Which of 11 crystals of space group P4/nmm has an effective hole mass of 0.665 mₑ, within 0.030 mₑ? Candidates were calculated one after another with rev-vdW-DF2 in VASP 6.6.1.

Earlier calculations provide the minimum direct gap for every candidate, as given below.

\begin{tabular}{lr}
\hline
candidate & minimum direct gap (eV) \\
\hline
BiBrO & 2.29 \\
BiClO & 2.91 \\
MgPbO2 & 1.80 \\
SrGeCl4 & 3.14 \\
ZnSnO2 & 1.53 \\
GeO & 1.87 \\
CaGeCl4 & 3.23 \\
CsLiSe & 2.34 \\
MgCdO2 & 1.43 \\
CaSnCl4 & 3.14 \\
Bi2S2O & 0.91 \\
\hline
\end{tabular}

In earlier results for crystals of space group P4/nmm, those with a larger minimum direct gap were mostly found to have a larger effective hole mass, and the candidates were selected accordingly.

The first candidate, SrGeCl4, gives an effective hole mass of 1.415 mₑ.

With the value above the target, we turned to ZnSnO2, whose minimum direct gap is smaller at 1.53 eV, giving 0.685 mₑ.

The search among crystals stopped here, with the sought crystal identified after two runs.